Question: at which biaxial strain in the (0001) plane does the volume per atom of GaBBi2 (P3m1) reach 27.284 Å³, within 0.050 Å³? Calculations with PBE in VASP 6.6.1 are used to find out. Calculations are limited to -0.8, 0, +0.8 and +1.6 %.

Starting at 0 %, the calculation gives 26.961 Å³. So far the value is too low. Known from physics: stretching a crystal usually gives it more volume. Next run uses +0.8 % and gives 27.281 Å³. That is within the tolerance of the target, so the search stops here.